**Mean nearest-neighbour distance of Al4SbAs3 (Pmm2) as a function of share of Sb replaced by P, and where it meets the target**

The question here is at which share of Sb replaced by P the mean nearest-neighbour distance of Al4SbAs3 (Pmm2) reaches 2.4340 Å, within 0.0040 Å. I answered it with PBE calculations in VASP. I should say that runs are possible at 0, 33.3, 66.7 and 100 % and at nothing in between.

The first run, at 33.3 %, gave 2.4771 Å. That is too high, and from one run alone it isn't clear which way to go, so the second run was at 0 %. It gave 2.5100 Å. Drawing a straight line through the last two results puts the target at roughly 77 %. The closest setting I could use was 66.7 %, and it gave 2.4537 Å. Going by a straight line through the last two points, the target should be reached near 90 %. The nearest available setting, 100 %, gave 2.4360 Å. That meets the target within the tolerance, so there was no need to go further. In all, the search used four runs.